I looked for the strain along [1-100] under uniaxial stress at which Sn4Se3S5 (R3m) has a band gap of 0.439 eV, allowing 0.008 eV either way, and used PBEsol in VASP for every run. The settings are limited to -2.25, -1.5, -0.75 and 0 %, so any run has to use one of them.

I began with a run at 0 % and got 0.489 eV.

Starting from the extreme setting gave a result above the target, so there was only one direction left to go. I moved to -1.5 %, and the result was 0.380 eV.

Drawing a straight line through the last two results, I expected the target near -0.69 %. The closest setting I could use was -0.75 %, which gave 0.438 eV.

Since this lies within the tolerance, no further runs were needed. The search took three runs in total.